Finding the share of Pt replaced by Au that gives Pt (fcc) a chosen linear thermal expansion coefficient at 300 K

Runs with PBEsol in VASP are used to find the share of Pt replaced by Au that brings the linear thermal expansion coefficient at 300 K of Pt (fcc) to 8.99 ×10⁻⁶/K, within 0.30 ×10⁻⁶/K. The choice is limited to 0, 25, 50, 75 and 100 %, since runs are possible only there.

At 0 %, the first run gives 8.27 ×10⁻⁶/K. Too low at the end of the range: the first run leaves only one side to search. Running 50 % next gives 10.61 ×10⁻⁶/K. By a straight line through the last two points the target lies at about 15 %. The run at 25 %, nearest to it, gives 9.14 ×10⁻⁶/K. This is within the tolerance, so the search ends after three runs.